Pressure as a control parameter for the change in volume per atom of H2C4SN (P2_1/c)

For H2C4SN (P2_1/c), the pressure is sought at which the change in volume per atom comes to −13.54 %, with a tolerance of 0.50 %. The runs are r2SCAN+D4 calculations performed in the unnamed code. Runs can be performed at 1.5, 3, 4.5 and 6 GPa and at no other settings.

The initial run is made at 6 GPa and yields −19.34 %. The search began at an extreme of the available settings. The value obtained there was too low, which leaves only settings on one side. Of these, 3 GPa is taken next and gives −13.23 %. The result is within the tolerance, so the search is complete after two runs. The setting at which the value would be exactly −13.54 % is estimated by interpolation as about 3.15 GPa.